Density of Ti2Al2RhRu3 (P4/mmm) tuned by biaxial strain in the (001) plane

Task: find the biaxial strain in the (001) plane at which the density of Ti2Al2RhRu3 (P4/mmm) reached 8.195 g/cm³, within 0.020 g/cm³. Calculations were run with PET-OMAD-S in UPET 0.3.1. The runs were limited to -2, -1, 0, +1 and +2 %. No other settings were possible.

The first run, at 0 %, gave 8.414 g/cm³. Since the value was too high and stretching a crystal usually lowers its density, the setting was moved to +1 %. That run gave 8.305 g/cm³. A straight line through the last two runs reached the target at about +2.0 %. The nearest available setting was +2 %, which gave 8.194 g/cm³. The result lay within the tolerance, so the search stopped there.